### Finding a crystal with a given formation energy among crystals that contain strontium

The question is which of 8 crystals that contain strontium has a formation energy of -0.64 eV/atom, within 0.10 eV/atom. The formation energy is calculated for one candidate at a time, with PBEsol in VASP 6.6.1. Before the search, the mean atomic mass is known for all candidates. Here are the values.

```json
[
  {"candidate": "SrCaZrVO6", "structure": "F-43m", "mean atomic mass (u)": 37},
  {"candidate": "BaSr3", "structure": "Fm-3m", "mean atomic mass (u)": 100},
  {"candidate": "SrZrSO2", "structure": "P4/mmm", "mean atomic mass (u)": 49},
  {"candidate": "SrHf5", "structure": "P2/m", "mean atomic mass (u)": 163},
  {"candidate": "Sr3HfTi2O9", "structure": "Cmmm", "mean atomic mass (u)": 45},
  {"candidate": "SrLa2Cu2O6", "structure": "I4/mmm", "mean atomic mass (u)": 54},
  {"candidate": "Sr2Al2GaGe", "structure": "Pmm2", "mean atomic mass (u)": 62},
  {"candidate": "SrCaHfTiO6", "structure": "F-43m", "mean atomic mass (u)": 45}
]
```

Earlier results for crystals that contain strontium help here. In them, mean atomic mass and formation energy mostly increase together. The choice of candidate follows from this.

We start with SrLa2Cu2O6. The calculation gives -2.38 eV/atom. The value is too low. We therefore choose a crystal with a higher mean atomic mass. That crystal is BaSr3, with 100 u. It gives 0.01 eV/atom. The value lies above the target. So the next candidate should have a lower mean atomic mass. We take Sr2Al2GaGe, whose mean atomic mass is 62 u. The result is -0.45 eV/atom. The closest result of the search was -0.45 eV/atom, found for Sr2Al2GaGe. By the guiding rule and the values obtained, the wanted mean atomic mass lies between 54 u and 62 u. None of the untried candidates reaches that range. The search ends at this point.